Among 14 germanium-doped crystals, I'm looking for one whose maximum gap near the Fermi level comes to 2.085 eV, within 0.100 eV. Method: HSE06 in the unnamed plane-wave code, one candidate per run. Earlier calculations give the distance to the site's neighbours of every candidate, listed below.

| candidate | crystal structure | defect | mean distance to neighbours (Å) |
|---|---|---|---|
| ScSiSe3 | – | Ge-doped, sheet, cell of 40 atoms | 2.3506 |
| AlAgO2 | Pna2_1 | Ge-doped, cell of 32 atoms | 1.7553 |
| MoBi6O12 | R-3 | Ge-doped, cell of 57 atoms | 2.4467 |
| MgGa2SiN4 | I-42m | Ge-doped, cell of 40 atoms | 1.8929 |
| Ta2O5 | C2/c | Ge-doped, cell of 28 atoms | 1.9045 |
| NbInO4 | P2/c | Ge-doped, cell of 24 atoms | 2.0465 |
| Ga2In5As5P2 | R3m | Ge-doped, cell of 42 atoms | 2.5511 |
| ZnSnP2 | I-42d | Ge-doped, cell of 40 atoms | 2.3571 |
| SiO2 | I-42d | Ge-doped, cell of 24 atoms | 2.4129 |
| TaNO | C2/m | Ge-doped, cell of 36 atoms | 2.0250 |
| Sr2ZnSb2 | Ibam | Ge-doped, cell of 30 atoms | 2.5541 |
| In2S3 | R-3c | Ge-doped, cell of 30 atoms | 2.7424 |
| Cu2ZnSnS4 | I-42m | Ge-doped, cell of 32 atoms | 2.5801 |
| ZrZnN2 | P3m1 | Ge-doped, cell of 36 atoms | 2.5357 |

The choice leans on earlier results for germanium-doped crystals, where a larger distance to the site's neighbours has mostly meant a smaller maximum gap near the Fermi level.

I started with Ge-doped In2S3, which gives a maximum gap near the Fermi level of 0.201 eV. The result is below the target, so the next candidate should have a smaller distance to the site's neighbours. Ge-doped ScSiSe3 has 2.3506 Å and comes out at 2.153 eV. So this crystal is the one, and no further candidates need checking.